The task: find the pressure that gives CoRuSi4 (R-3m) a change in volume per atom of −3.564 %, within 0.400 %. We use r2SCAN in VASP. The available runs use 5, 10, 15 and 20 GPa, and nothing lies in between.

Starting at 5 GPa, we find −2.437 %.

The search starts at the end of the available range, but the value there is too high. As a result, every remaining candidate lies on one side, and 15 GPa comes next. It yields −6.490 %.

From a straight line through the last two points, the target lies at about 7.8 GPa. The nearest setting, 10 GPa, gives −4.586 %.

No available setting meets the target of −3.564 %. The neighbouring settings 5 GPa and 10 GPa bracket it, yet both miss the tolerance. Of the two, 10 GPa comes closest at −4.586 %, and a linear interpolation places the target near 7.6 GPa.